At which thickness of a film with (001) faces does the band gap of NaF (rock salt) reach 5.92 eV, within 0.01 eV? We answer this with a series of PBE calculations in FLEUR MaX-R8.1. The crystal structures used here had been relaxed beforehand with a different method, LDA. Only the settings 4.5, 6.8, 9 and 11.3 Å were available for the calculations, and any answer must be drawn from them.

The first run, at 4.5 Å, gives 5.81 eV. With the first run at a limit of the range and its value too low, the search could move in one direction only. It turned next to 6.8 Å, and the result was 5.92 eV. This meets the target of 5.92 eV within the tolerance, and the search stops.